Selection among crystals of space group Pnma by band gap

The aim is to identify, among 8 crystals of space group Pnma, a crystal whose band gap is 2.6 eV within 0.1 eV. Candidates are calculated sequentially with PBEsol, using GPAW 26.7.0. Earlier calculations give the following values of formation energy for the candidates.

```
candidate  formation energy (eV/atom)
BiSbTe3                         −0.12
TiSe                            −1.21
Ni2Si                           −0.61
CsSrBr3                         −2.17
ZnSiO3                          −2.11
SrCaGe                          −0.63
Rh2P                            −0.65
Rh2Sn                           −0.38
```

For crystals of space group Pnma, earlier results indicate that the band gap is mostly smaller where the formation energy is higher. This trend is used to select the next candidate.

TiSe is calculated first. Its band gap is 0.0 eV. The result is too low. The next candidate therefore has a lower formation energy: CsSrBr3, at −2.17 eV/atom, which gives 4.6 eV. As the result lies above the target, ZnSiO3 is chosen next for its higher formation energy of −2.11 eV/atom. It yields 3.7 eV. The search ends without a match. Given the results so far and the rule that guided the search, the wanted crystal should have a formation energy between −2.11 eV/atom and −1.21 eV/atom, yet none of the untried candidates falls in that interval. The closest result was that of ZnSiO3, at 3.7 eV.